**Searching among crystals that contain lutetium for a chosen mean nearest-neighbour distance**

The task is to pick, from 12 crystals that contain lutetium, a crystal with a mean nearest-neighbour distance of 2.303 Å within 0.040 Å. We calculate the mean nearest-neighbour distance with r2SCAN in GPAW, one candidate at a time.

The candidates and their known mean atomic mass are these:

| candidate | structure | mean atomic mass (u) |
|---|---|---|
| LuTaN2 | P6_3/mmc | 96.0 |
| LaLuTaNbO8 | P2 | 59.6 |
| Lu2BeP2S | P-6m2 | 75.5 |
| LuPd | CsCl type | 140.7 |
| LuYIn6 | P4/mmm | 119.1 |
| LuYO3 | Pnma | 62.4 |
| LuAl3 | P6_3/mmc | 64.0 |
| LuNi2Ge2 | I4/mmm | 87.5 |
| Lu2ScInN4 | I-4m2 | 70.7 |
| LuScO3 | P3m1 | 53.6 |
| LuScAl2Se6 | P2_1/c | 74.8 |
| LuAl3C3 | P6_3/mmc | 41.7 |

Earlier results help here. Among crystals that contain lutetium, those whose mean atomic mass is higher mostly have a mean nearest-neighbour distance that is larger, and this guides the choice.

The first candidate is LuNi2Ge2, and its mean nearest-neighbour distance comes out as 2.473 Å.

Being above the target, this points to a lower mean atomic mass, so we try Lu2BeP2S at 75.5 u. It yields 2.360 Å.

A linear estimate from the last two results suggests a mean atomic mass near 69.4 u. The closest remaining candidate is Lu2ScInN4, at 70.7 u, which yields 2.299 Å.

The result agrees with 2.303 Å within the tolerance, so this is the crystal that was sought.